To find the pressure at which the volume per atom of ZnSe (zinc blende) comes to 23.62 Å³ (within 0.03 Å³), I did a series of PET-OMat-S calculations with UPET. Keep in mind that the calculations can only be done at 0, 0.5, 1 and 1.5 GPa.

The run at 0.5 GPa came first, with 23.43 Å³.

With the current value too low, and given that pressure lowers the volume per atom, the sensible next step was 0 GPa. It produced 23.64 Å³.

This lands close enough to the target of 23.62 Å³, and the search ended after two runs.